Using GPAW with PBEsol, I determine at which strain along [0001] under uniaxial stress the volume per atom of Ti3Ta5C4 (P3m1) is 13.07 Å³, to within 0.01 Å³. I can run the calculations only at the following settings: -1.5, -1, -0.5 and 0 %.

At 0 %, the first calculation yields 13.11 Å³. The last run left the value too high. Given that stretching a crystal usually gives it more volume, the next setting should be −1 %. With it I get 13.03 Å³.

The linear estimate from the last two runs is about −0.50 %. The closest setting is −0.5 %. It gives 13.07 Å³. The result lies within the tolerance. I end the search after three runs.

All runs described so far are summarized below in the order in which I carried them out.

| strain (%) | volume per atom (Å³) |
|---|---|
| 0 | 13.11 |
| −1 | 13.03 |
| −0.5 | 13.07 |